**Search over pressure for a set lattice parameter a in Zr3TiSe2O6 (Pm)**

For Zr3TiSe2O6 (Pm), at which pressure does the lattice parameter a come to 5.720 Å within 0.006 Å? This is settled by PBE calculations in VASP. For reference, the available settings are 0, 3, 6 and 12 GPa, and no others.

The first run, at 3 GPa, gives 5.786 Å.

Current result too high. Physically, pressure usually shortens the lattice parameters. That points towards 12 GPa, which returns 5.717 Å.

This meets the target of 5.720 Å to within the tolerance, and the search ends.

For the record, interpolation gives about 11.61 GPa as the setting for exactly 5.720 Å.